Screening of crystals that contain gallium for a chosen band gap

Calculations with PBE (CP2K) were run on one candidate after the other to find which of 14 crystals that contain gallium has a band gap of 3.842 eV, with a tolerance of 0.090 eV. For every crystal, the structure entering these calculations had first been relaxed with PBEsol.

The table that follows gives the mean atomic mass of each candidate, known in advance.

```
candidate,structure,mean atomic mass (u)
CrGaO3,R32,33.94
Al3GaB2N6,P31m,21.36
Ga4In3N7,R3m,51.53
Ga3In3As2N4,P3m1,63.29
GaIn2W2C,Amm2,113.18
Ga4InN5,R-3m,46.37
La2TiGaS6,Fm-3m,58.78
Ga2B2PN3,Amm2,29.26
GaAu2Sn2Sb,P-4m2,137.14
ScGaN2,P3m1,35.67
YGa2,P6/mmm,76.12
AlGa4N5,I-4,37.59
NbGaO4,Cmmm,37.77
La2TiGaO6,R-3,49.14
```

In earlier results for crystals that contain gallium, a higher mean atomic mass usually came with a smaller band gap. Candidates were selected with this in mind. The search opens with NbGaO4, whose band gap comes out at 1.565 eV. Since the value falls short, a candidate with a lower mean atomic mass comes next. That is Al3GaB2N6 (21.36 u), which gives 3.881 eV. Hence this crystal is the one being looked for, and no further candidates need to be examined.